**Selection of crystals that contain gallium with a given density**

Among 11 crystals that contain gallium, a crystal with a density within 0.1 g/cm³ of 3.5 g/cm³ is sought. Each candidate is calculated in turn with r2SCAN, using GPAW.

For all candidates, the mean atomic mass is known in advance:

```
candidate	structure	mean atomic mass (u)
Y3GaC	Pm-3m	69.69
GaIn3Sb3As	Pmm2	106.80
MgGa2C2	P-6m2	37.55
GaIn2Sb3	Cc	110.77
Al3Ga2BAs6	P3m1	56.73
Ga2InAs3	Imm2	79.84
Li3Ga2	R-3m	32.05
Al3GaSb4	Amm2	79.71
GaHgSe2	I4/mcm	107.06
Mn2Ga	I4/mmm	59.87
NaGa2AgSe4	I-4	73.27
```

The choice is guided by earlier results for crystals that contain gallium, in which a higher mean atomic mass mostly coincides with a higher density.

1. A first calculation for Y3GaC gives 5.1 g/cm³.
2. This lies above the target. With its lower mean atomic mass of 37.55 u, MgGa2C2 is calculated next and gives 4.6 g/cm³.
3. Being above the target, this calls for a lower mean atomic mass. Li3Ga2, at 32.05 u, gives 3.5 g/cm³.

With a result inside the tolerance, this is the crystal sought, found after three runs.